The aim here is a lattice parameter c of 24.198 Å for KLaTe2 (R-3m), to within 0.010 Å, by adjusting the share of La replaced by Y. Each trial is a calculation with PBEsol in Quantum ESPRESSO. It helps to keep in mind that the calculations cover just 0, 33.3, 66.7 and 100 %, and nothing beyond these settings.

We begin at 100 %, which gives 24.298 Å. The first run already used a setting at one end of the available range, and its result came out too high. That leaves only settings on one side to try, so the next run uses 33.3 %. It gives 24.232 Å. Continuing in the same direction, to 0 %, gives 24.170 Å, since the previous step had not gone far enough. The search ends without a match. Between 0 % and 33.3 %, which sit next to each other among the available settings, the result passes through 24.198 Å, but neither run lands close enough. Of the two, 0 % comes nearest, at 24.170 Å. Interpolating in a straight line suggests the target would be reached at about 15 %.